Target: a density of states near the Fermi level of 1.29 states/eV per atom for Pt (fcc), within 0.03 states/eV per atom. Variable: share of Pt replaced by Ir. Method: LDA in SIESTA 5.4.2. Structures: relaxed first with PBEsol, a separate method. Runs can be made only at 0, 25, 50, 75 and 100 %. Settings in between cannot be run.

First run: 25 %, giving 1.41 states/eV per atom. A second run is needed to find the direction, since the value is too high. At 75 % it gives 1.22 states/eV per atom. Draw a straight line through the last two results. It meets the target at roughly 57 %. Next run: 50 %, giving 1.30 states/eV per atom. The result is close enough to the target 1.29 states/eV per atom. No further run is needed.